So here's the problem: for Sc2GeTe3Se (Imm2), what thickness of a film with (100) faces gives an electron affinity of 4.35 eV, to within 0.01 eV? We'll work it out with PBEsol calculations in Quantum ESPRESSO. Runs exist for 5.7, 8.6, 11.4 and 14.3 Å. Those are the only settings we can pick from.

Our first setting is 8.6 Å, and it gives 4.25 eV.

We're below the target, and from one run we can't see which way to go. The next run, at 11.4 Å, gives 4.35 eV. Since this is within the tolerance of the target value, there is no need for another run.